Which shear strain between [001] and [110] gives BaSrZrHfO6 (P4/nmm) a band gap of 3.36 eV, within 0.01 eV, is the question here, and calculations with PBEsol in VASP settle it. Only the settings 0, +1.5, +3 and +4.5 % enter the calculations, so the answer must come from among them.

The search starts at +4.5 %, where the result is 3.17 eV. Because the opening run already sits at the end of the range and falls short of the target, the search can only continue in one direction. The next run uses +3 % and yields 3.24 eV. The two most recent runs define a straight line that meets the target at about +0.4 %. The run at 0 %, the nearest available setting, gives 3.36 eV. That meets the target: at 0 %, the result is 3.36 eV, after three runs in all.